Sought is the one among 10 crystals of space group P6/mmm that contain niobium whose density of states near the Fermi level equals 0.955 states/eV per atom within 0.030 states/eV per atom. Each candidate is calculated in turn with r2SCAN using VASP.

Listed below is the mean nearest-neighbour distance for each candidate, as found in earlier calculations.

| candidate | mean nearest-neighbour distance (Å) |
|---|---|
| TiNbB4 | 1.98 |
| NbAu2 | 2.71 |
| NbGa2 | 2.64 |
| Nb | 2.66 |
| NbC2 | 2.03 |
| NbB2 | 2.02 |
| NbAl2 | 2.66 |
| ScNbB4 | 2.02 |
| Nb4Cu3 | 2.56 |
| NbP2 | 2.53 |

For crystals of space group P6/mmm that contain niobium, earlier results point to a trend: a larger mean nearest-neighbour distance mostly comes with a higher density of states near the Fermi level. The choice of candidates follows it.

Starting with TiNbB4, the calculation gives 0.235 states/eV per atom.

With the value below the target, Nb is tried next for its larger mean nearest-neighbour distance of 2.66 Å. The result is 0.940 states/eV per atom.

Since the result falls within the tolerance of the target, this crystal is the answer and the search ends.